This search runs through 11 crystals that contain strontium to find a refractive index of 1.581, allowing 0.030. Calculations with PBE in VASP 6.6.1 are done for one crystal at a time. The table lists the minimum direct gap of each candidate, taken from earlier calculations.

| candidate | minimum direct gap (eV) |
|---|---|
| SrHfAl2O6 (P4/mmm) | 2.75 |
| Sr2ZrTiO6 (I4/m) | 2.63 |
| SrMgTi2O6 (I4mm) | 2.53 |
| Sr2BrN (R-3m) | 1.99 |
| BaSrHfSnO6 (Pmmm) | 3.26 |
| KSrCO3F (P-6m2) | 4.09 |
| Sr2TiPbO6 (Amm2) | 1.69 |
| BaSrF4 (R-3m) | 6.58 |
| SrCl2 (rutile) | 5.26 |
| SrLi3ScTe4 (P-43m) | 2.02 |
| Sr2HfTiO6 (Pmm2) | 2.91 |

Earlier results for crystals that contain strontium show that those with a larger minimum direct gap mostly have a lower refractive index. This guides the choice.

The search starts with Sr2HfTiO6, which gives 2.217. This is too high, so a crystal with a larger minimum direct gap is next: SrCl2, with 5.26 eV. It gives 1.596. The target was 1.581. This crystal meets it within the tolerance, so the search stops here.